# MgZnCd2Te4 (I-4): share of Te replaced by Bi needed for a given lattice parameter c

Target: a lattice parameter c of 13.125 Å (within 0.030 Å) for MgZnCd2Te4 (I-4). The share of Te replaced by Bi is varied and each setting is calculated with PBEsol in VASP. The answer is limited to the computed settings, which are 0, 6.25, 12.5 and 25 %.

First run: 6.25 %, giving 12.840 Å.

Since the result falls short of the target and a single run cannot show the direction, 12.5 % is tried next. The result is 13.107 Å.

With 13.107 Å at 12.5 %, the result is within tolerance, and the search ends after two runs.